### Which of the crystals that contain sulfur has the minimum direct gap we need

To find which of 12 crystals that contain sulfur has a minimum direct gap within 0.070 eV of 2.248 eV, I calculated the candidates in turn with PBEsol+D3, using GPAW 26.7.0.

From earlier calculations, the volume per atom of each candidate is already known:

```
candidate,structure,volume per atom (Å³)
Zn4Te2SeS,P-42m,23.447
Na3AsS4,I-43m,20.803
InBiS3,R3c,23.815
Na3PS4,I-43m,20.154
GaInS2,P-6m2,23.034
ZnS,zinc blende,18.696
Al4Se3S,P3m1,23.303
ZnAl2S4,spinel,17.369
GaS,R-3m,21.035
GaS,P6_3/mmc,21.037
In2SeS,R3m,26.273
GaIn5Se5S,P3m1,26.608
```

From what we already know about crystals that contain sulfur, a smaller minimum direct gap usually comes with a larger volume per atom. That guided the next pick. For GaInS2, my first calculation, I got 1.026 eV. Too low. Next I took ZnAl2S4, whose volume per atom is smaller (17.369 Å³), and got 2.373 eV. Joining the last two results with a straight line, I expected the target at a volume per atom of roughly 17.895 Å³. So I took ZnS (18.696 Å³) and got 2.201 eV. That makes this the crystal I was after, matching 2.248 eV closely enough.